## Screening crystals that contain tantalum for a specified formation energy

Find, among 13 crystals that contain tantalum, one with a formation energy of −0.9964 eV/atom within 0.1000 eV/atom. Each candidate is calculated in turn with SevenNet-0 in SevenNet 0.13.0. Start from mean nearest-neighbour distance, known for each candidate from earlier calculations.

```
candidate    structure  mean nearest-neighbour distance (Å)
Sr2TaGaO6         I4/m                                2.128
Li2TaNbP2I2      P-6m2                                2.590
Hf6TaC7           R-3m                                2.303
Ta5MoC6           C2/m                                2.211
NaTaO3            Pnma                                2.087
TaNbMoP3            R3                                2.514
LiTa2AgO6         Cmmm                                2.097
Ba2LaTaO6         C2/m                                2.204
LuTaSe4          P-4m2                                2.751
Ca2TaBiO6       P4/mmm                                2.215
HfTaN2            P3m1                                2.036
Hf4Ta3NbRe4       P2/m                                2.816
Ta3WMo2         P4/mmm                                2.804
```

Use the trend found earlier for crystals that contain tantalum: a larger mean nearest-neighbour distance mostly means a higher formation energy.

1. Calculating Ca2TaBiO6 first yields a formation energy of −2.1949 eV/atom.
2. Since the value is too low, TaNbMoP3 follows, its mean nearest-neighbour distance being larger at 2.514 Å. It yields −0.8242 eV/atom.
3. The result is above the target, so we move to a smaller mean nearest-neighbour distance and take Hf6TaC7, at 2.303 Å. Result: −0.9637 eV/atom.

Its value matches −0.9964 eV/atom within the tolerance, so this is the crystal looked for.